**Search of crystals of space group P4/mmm for a wanted elastic constant C11**

To find a crystal among 10 crystals of space group P4/mmm with an elastic constant C11 of 314.2 GPa (within 8.0 GPa), I calculated candidates one at a time using SevenNet-0 in SevenNet 0.13.0.

Based on earlier calculations, the candidates have the following mean nearest-neighbour distance:

| candidate | mean nearest-neighbour distance (Å) |
|---|---|
| LaLuAl2O6 | 2.010 |
| Fe2NiRu | 2.525 |
| Mn6GaCdC2 | 2.092 |
| Ca2MgSbN | 2.505 |
| Sr2ZrIrO6 | 2.192 |
| Ti2CoCu | 2.580 |
| GaFe6Sn | 2.569 |
| ScInN2 | 2.304 |
| Zn2PdPt | 2.663 |
| Ga2Ni2N | 2.074 |

Among crystals of space group P4/mmm, a larger mean nearest-neighbour distance mostly goes with a lower elastic constant C11, at least in earlier results. That is a useful guide here.

Starting with GaFe6Sn, the result is 207.5 GPa. The value falls short, so the choice falls on ScInN2, which has a smaller mean nearest-neighbour distance of 2.304 Å. It gives 314.3 GPa. Close enough: this is the crystal that was wanted.